To identify which of 13 crystals of space group Cmmm has a formation energy of -3.2444 eV/atom within 0.0800 eV/atom, we compute the formation energy of individual candidates sequentially with MACE-MPA-0 in MACE 0.3.16. The candidates and their known mean atomic mass are listed as follows.

| candidate | mean atomic mass (u) |
|---|---|
| Ba2CaSn3O9 | 54.32 |
| GePbS2O2 | 62.66 |
| Al8CoCuRh2 | 45.35 |
| Sc2TaNbO8 | 40.98 |
| MoSi | 62.02 |
| CeNi4Sn | 82.27 |
| HfNb3S8 | 59.47 |
| HfTaCo4Ge4 | 88.57 |
| LaNiPd4 | 103.88 |
| TaWSi4 | 79.52 |
| KScBr4 | 67.28 |
| LaGdRu4Si4 | 81.28 |
| Al6Ni5Cu | 43.24 |

Within crystals of space group Cmmm, a higher mean atomic mass has mostly been found together with a higher formation energy in previous results, and this observation informs which candidate is examined next. We begin with CeNi4Sn, for which the formation energy comes out as -0.3693 eV/atom. The result being too high, the search proceeds to Sc2TaNbO8, whose mean atomic mass of 40.98 u is lower. It returns -3.2343 eV/atom. This crystal is therefore the one sought, and the search ends after two runs.